To find the pressure at which the lattice parameter c of TaNbC2 (P-6) comes to 6.021 Å (within 0.002 Å), I ran PBE calculations in GPAW. Runs were only possible at 0, 2.5, 5, 7.5 and 10 GPa, so the answer is limited to those points.

At 0 GPa, the first calculation comes out at 6.029 Å. So far the result is too high, and pressure usually shortens the lattice parameters. That points to 2.5 GPa, and running it gave 6.021 Å. With that, the target is met within tolerance and no further runs are needed.